Here, 14 crystals of space group Pm are candidates, and the task is to find one whose band gap is 2.25 eV, within 0.10 eV. Band gap is calculated for each in turn with HSE06@PBE in GPAW. PBEsol was used beforehand to relax the crystal structures. The table lists the mean atomic mass of each candidate, which is already known.

```
candidate     mean atomic mass (u)
SiGe2SnO8                    35.00
Al3Ga2InP6                   43.42
Si2SnPbO8                    42.51
AlGa2InAs3P                  67.12
Al4SnPbO8                    40.13
La2LuYO6                     63.77
TaSbO5                       54.67
HfGe5N8                      46.69
Hf2SiSnO8                    52.65
MgZnCd2Se4                   78.80
Li4Cd2SiGeO8                 30.08
Pb6Te2Se3S                  147.28
MgZnCd2S4                    55.34
Al2Ga3In3As8                 75.44
```

Among crystals of space group Pm, a higher mean atomic mass has mostly gone with a smaller band gap in earlier results. The search uses this as a guide.

Starting with Si2SnPbO8, the band gap comes out as 2.37 eV.

Al3Ga2InP6 follows, as its mean atomic mass of 43.42 u is higher and the last result was too high. The result is 2.20 eV.

This is within the tolerance of the target, so this crystal is the one sought.